**A target mean nearest-neighbour distance among crystals that contain magnesium**

Target: a mean nearest-neighbour distance of 1.9140 Å, within 0.0400 Å. Candidates: 17 crystals that contain magnesium. Each is calculated in turn with r2SCAN in VASP. Known mean atomic mass of the candidates:

```
candidate                  mean atomic mass (u)
MgAl2AgAu2 (P-3m1)                           97
MgZnSiGeN4 (P1)                              31
MgPdBi (half-Heusler)                       113
Mg3Cd5Si4 (P-43m)                            62
MgCdTe2 (P-4m2)                              98
Mg2VInO6 (Cc)                                31
MgAgBi (half-Heusler)                       114
Mg3SnTe2S2 (P4/mmm)                          64
MgSc2N2F2 (F-43m)                            26
SrMg2AsP (P3m1)                              48
MgZn3S4 (Pm)                                 44
MgHgF3 (cubic perovskite)                    56
Y2Mg3Cd5 (Amm2)                              81
MgCu2 (P6/mmm)                               50
CaMg5W2O12 (P-1)                             36
Mg2GaCuTe4 (I-42m)                           87
SrMg3 (P6_3/mmc)                             40
```

In earlier results for crystals that contain magnesium, mean atomic mass and mean nearest-neighbour distance mostly rise together. A candidate with a higher mean atomic mass is therefore expected to have a larger mean nearest-neighbour distance.

Starting with MgHgF3 gives 2.1599 Å. Above the target. SrMg3 has a lower mean atomic mass, 40 u, and gives 3.2797 Å. The result of SrMg3 is further from the target, not closer. So more than the mean atomic mass is at work. The search goes on. Since the value is too high, MgZnSiGeN4 is tried next for its lower mean atomic mass of 31 u. It gives 1.8443 Å. Below the target. CaMg5W2O12 has a higher mean atomic mass, 36 u, and gives 1.9533 Å. That matches 1.9140 Å within the tolerance. The search stops after four runs.